**Which crystal fits? A target band gap among crystals that contain indium**

This search covers 15 crystals that contain indium. The goal is a band gap of 1.66 eV, within 0.09 eV. Candidates are calculated one at a time with PBE in VASP 6.6.1. These calculations start from structures relaxed with PBEsol. The following table gives the known mean atomic mass of every candidate.

| candidate | structure | mean atomic mass (u) |
|---|---|---|
| Al2InAsN2 | P3m1 | 45.3 |
| ScInCu2 | Heusler | 71.7 |
| AlGaIn2O6 | R3 | 42.2 |
| AlInS3 | R-3 | 47.6 |
| Sc3In2N5 | Immm | 43.5 |
| InBAsP | P3m1 | 57.9 |
| AlGa2InSb4 | Pm | 96.0 |
| GaInSbAs | R3m | 95.3 |
| In2SnO5 | Pnma | 53.5 |
| In2AsP | P3m1 | 83.9 |
| ScTiInC | P-6m2 | 54.9 |
| Sc2GaInN4 | R-3m | 41.3 |
| YSc2InO6 | R32 | 39.0 |
| AlIn5N6 | P31m | 57.1 |
| GaInAsN | P3m1 | 68.4 |

Earlier results for crystals that contain indium show a trend. Those with a higher mean atomic mass mostly have a smaller band gap. We use this to choose the next candidate.

First comes Al2InAsN2. The calculated band gap is 0.00 eV. Too low. We move to a lower mean atomic mass and choose YSc2InO6 (39.0 u). The result is 2.29 eV. A straight line through the last two results puts the target at a mean atomic mass of about 40.7 u. Of the remaining candidates, Sc2GaInN4 comes nearest, with 41.3 u. It gives 1.71 eV. This crystal meets the tolerance. The search ends after three runs.